Worked example: which strain along [001] under uniaxial stress yields the wanted mean nearest-neighbour distance for Mg2Pb (antifluorite)

We want the strain along [001] under uniaxial stress at which Mg2Pb (antifluorite) has a mean nearest-neighbour distance of 3.0060 Å. A deviation of up to 0.0010 Å is acceptable. The calculations use PW91 in SIESTA 5.4.2. Only the settings -3, -1.5, 0, +1.5 and +3 % are available for the calculations.

Step 1: run at 0 %. The value is 2.9992 Å.

Physics helps here: stretching a crystal usually moves its atoms apart. The current value is too low. So we move to +3 %. Its result is 3.0141 Å.

From the last two points, a straight line predicts the target at roughly +1.4 %. We choose +1.5 %, which is closest. The result is 3.0059 Å.

The value matches the target within the tolerance. The search is complete after three runs.